Among 12 crystals of four elements, which one has an elastic constant C11 of 287.71 GPa, to within 20.00 GPa? Each candidate is calculated in turn with PBEsol, using VASP 6.6.1.

For each candidate the formation energy is known from earlier work, and the values are shown below.

| candidate | structure | formation energy (eV/atom) |
|---|---|---|
| CaMgC2O6 | R-3 | -2.257 |
| Al2GaInSb4 | R3m | -0.090 |
| CsCdAs3O6 | R3 | -1.306 |
| NaIn3Sb2Te2 | P-4m2 | -0.282 |
| Zn2CdTe2Se | P3m1 | -0.425 |
| BaCaZr2O6 | Fm-3m | -3.306 |
| Ba2LaTaO6 | Fm-3m | -3.178 |
| Zn5CdTe5S | P3m1 | -0.404 |
| Nb2Cr2CN | P4mm | -0.653 |
| Al2Ga4Sb3As3 | P3m1 | -0.211 |
| KYSn2O6 | P4/mmm | -2.146 |
| Hf2TiC2N | P-3m1 | -1.345 |

Earlier results for crystals of four elements show that those with a higher formation energy mostly have a lower elastic constant C11, and we use this to guide the choice. First, Zn2CdTe2Se is calculated, giving an elastic constant C11 of 77.52 GPa. This is too low, so the next candidate should have a lower formation energy: KYSn2O6, with -2.146 eV/atom. It gives 301.57 GPa. This crystal meets the requirement, so no further candidates need to be checked.